The aim is to find the biaxial strain in the (100) plane at which CdCu2SiTe4 (I-42m) has a mean nearest-neighbour distance of 2.5618 Å to within 0.0010 Å, using PBEsol in VASP. We can carry out calculations at -4.5, -3, -1.5 and 0 %, and at no other settings.

We started at 0 %, which gives 2.5804 Å. So far the result is too high, and stretching a crystal usually moves its atoms apart. That points to -1.5 %, which gives 2.5704 Å. Linearly, the target should lie near -2.8 %. The closest setting available is -3 %, and it gives 2.5614 Å. Close enough to 2.5618 Å, so the search is complete.

The runs described above are listed below in the order in which they were carried out.

| strain (%) | mean nearest-neighbour distance (Å) |
|---|---|
| 0 | 2.5804 |
| -1.5 | 2.5704 |
| -3 | 2.5614 |